### Finding the biaxial strain in the (0001) plane that gives Ca2AsCl (P3m1) the band gap I want

To find the biaxial strain in the (0001) plane at which Ca2AsCl (P3m1) has a band gap of 2.643 eV (within 0.010 eV), I ran a series of G0W0@PBE calculations with VASP 6.6.1. The geometries used here come from an earlier relaxation with PBEsol. The calculations can only be done at -1.5, 0, +1.5 and +3 %, not at values in between.

A first calculation at −1.5 % comes out at 2.448 eV. The first run used the setting at the very end of the range, and its result was too low, so the search continued with the settings on the only side left, beginning with 0 %. It gave 2.558 eV. Following a linear estimate based on the last two runs, the target lies near +1.2 %. The nearest available choice, +1.5 %, gives 2.648 eV. This is close enough to 2.643 eV: +1.5 % gives 2.648 eV, found in three runs.